Finding the biaxial strain in the (010) plane that gives AlIn3Sb4 (Cm) a chosen density

The question here is at which biaxial strain in the (010) plane the density of AlIn3Sb4 (Cm) reaches 5.22 g/cm³, within 0.01 g/cm³. We answer it with PBEsol calculations in VASP. The available settings are limited to 0, +1, +2 and +3 %.

The first calculation is done at 0 %. It comes out at 5.37 g/cm³.

Our current value is too high, and stretching a crystal usually lowers its density. The search therefore moves to +1 %, which gives 5.30 g/cm³.

From a straight line through the previous two runs, the estimate is about +2.1 %. The next run is at +2 %, as near to it as we can get, giving 5.22 g/cm³.

The result falls within the tolerance, so the search is finished after three runs.

To close this part, the table below shows each of the runs in turn, in the order they were made.

\begin{tabular}{lr}
\hline
strain (\%) & density (g/cm³) \\
\hline
0 & 5.37 \\
1 & 5.30 \\
2 & 5.22 \\
\hline
\end{tabular}